## Finding the pressure at which ZnPbTeS (P4/mmm) reaches a target mean nearest-neighbour distance

The question addressed here is which pressure brings the mean nearest-neighbour distance of ZnPbTeS (P4/mmm) to 2.913 Å, to within 0.001 Å, and it is answered by a series of optB88-vdW calculations with CP2K. The setup permits computations at 0, 0.5, 1 and 1.5 GPa, and no further settings are included in the series.

At 0 GPa, the starting point of the search, the result is 2.921 Å. As the current result is too high and pressure usually brings the atoms closer together, the search continues on the side this indicates, with 0.5 GPa. That run gives 2.913 Å. This lies within the tolerance around the target of 2.913 Å, so the search ends here after two runs.